# Crystals of space group R3m: finding a match for a target volume per atom

Here we have 11 crystals of space group R3m, and we want the one whose volume per atom is 34.62 Å³, within 0.60 Å³. We'll compute volume per atom candidate by candidate with rev-vdW-DF2 in VASP 6.6.1.

The table below gives the mean atomic mass for all candidates, known in advance.

| candidate | mean atomic mass (u) |
|---|---|
| Ga2PBr | 63 |
| GePbBi2 | 174 |
| Mg4SnTeSe4 | 66 |
| GaHgSeS | 95 |
| AgPNCl | 47 |
| MgPbSe2 | 97 |
| CrPI | 70 |
| Si4GeC3 | 28 |
| AlGaPN | 35 |
| InGeSbS4 | 62 |
| AgBiHN | 83 |

For crystals of space group R3m, a higher mean atomic mass has mostly gone with a larger volume per atom in earlier results, so that's a useful guide here.

Starting with Ga2PBr, the result is 26.59 Å³.

This is too low. A crystal with a higher mean atomic mass is next. This is MgPbSe2, with a mean atomic mass of 97 u. It gives 29.13 Å³.

The linear estimate from the last two results says mean atomic mass should be about 170 u. We take GePbBi2, with 174 u, the closest left, and get 34.38 Å³.

That matches the target of 34.62 Å³ within the tolerance, so this crystal is the one we wanted.